At which biaxial strain in its plane does the band gap of Ge2SeS (single layer) come to 1.411 eV, to within 0.020 eV? This question is addressed through LDA calculations carried out in PySCF. Structural relaxation had been carried out in advance with PBE, and the resulting geometries were used as given. It should be noted that results can be obtained only at -2.4, -1.2, 0, +1.2 and +2.4 %.

The initial run was made at +2.4 % and produced 1.464 eV. The first run used the setting at one end of the range, and its value came out too high. That leaves only the settings on one side, so 0 % is tried next. It gives 1.274 eV.

A straight line through the last two runs reaches the target at about +1.7 %. The nearest available setting is +1.2 %, which gave 1.407 eV. The tolerance is met, and the search is accordingly closed.